Among 9 single layers that contain chlorine, one with an electron affinity of 1.701 eV is sought. The tolerance is 0.030 eV. Candidates are calculated one after another with r2SCAN+rVV10 in VASP 6.6.1. The band gap of each candidate is known from earlier calculations. The table lists these values.

```
candidate,band gap (eV)
CrClO,1.547
Mg3ICl5,5.819
Bi2BrClO2,2.960
ScTeCl,2.295
CrCl3,2.530
GaTeCl,2.689
CoCl2,1.508
ZrNCl,2.197
Sc2CCl2,1.164
```

For single layers that contain chlorine, earlier results link band gap and electron affinity. A higher value of one mostly comes with a lower value of the other. The choice of candidates follows this. The search starts with GaTeCl. The result is 4.109 eV. This result is too high. A crystal with a larger band gap is therefore next. This is Mg3ICl5, with a band gap of 5.819 eV. It gives 1.706 eV. The target of 1.701 eV is reached within the tolerance. This crystal is the answer, found after two runs.